## A search among crystals of space group Pmmn for a chosen bulk modulus

Calculations with PBE+D3(BJ) in VASP were made one candidate at a time to find which of 10 crystals of space group Pmmn had a bulk modulus of 65.2 GPa, with a tolerance of 1.0 GPa. Previous calculations supplied the volume per atom of all candidates, which are set out in the following table.

| candidate | volume per atom (Å³) |
|---|---|
| AlOF | 10.138 |
| TiPBr | 21.373 |
| V2O5 | 12.860 |
| AlClO | 14.931 |
| AlHO2 | 8.048 |
| ZrIN | 23.907 |
| AlIO | 19.046 |
| ZrNCl | 19.547 |
| ZrBrN | 21.382 |
| GaSBr | 22.866 |

The selection was guided by earlier results for crystals of space group Pmmn, in which the bulk modulus was mostly lower where the volume per atom was larger.

The first crystal calculated was AlClO. Its bulk modulus came out at 48.8 GPa. The value lay below the target. The next candidate therefore had a smaller volume per atom: AlOF, with 10.138 Å³, which gave 71.2 GPa. By a linear estimate through the last two results, the target lay at a volume per atom of about 11.422 Å³. Of those not yet calculated, V2O5, at 12.860 Å³, came closest. It gave 65.5 GPa. The calculation for V2O5 gave 65.5 GPa, which met the target. In all, three runs had been made.